### The maximum zone-centre phonon frequency without LO shift of Al2GaAs2P (P3m1) as a function of strain along [0001] under uniaxial stress

This section locates, by PBEsol calculations in VASP 6.6.1, the strain along [0001] under uniaxial stress for which the maximum zone-centre phonon frequency without LO shift of Al2GaAs2P (P3m1) equals 426.2 cm⁻¹ within 0.6 cm⁻¹. Calculations are available only at -1, -0.5, 0, +0.5 and +1 %.

A first run at 0 % returns 420.4 cm⁻¹. Since the result falls short of the target and the direction of change is not yet known, a second run follows at +1 %, yielding 414.4 cm⁻¹.

The linear estimate from the last two runs places the target near −0.97 %. We run at −1 %, the closest available setting, and obtain 426.1 cm⁻¹. The target of 426.2 cm⁻¹ is thus met within the tolerance, and the search stops here.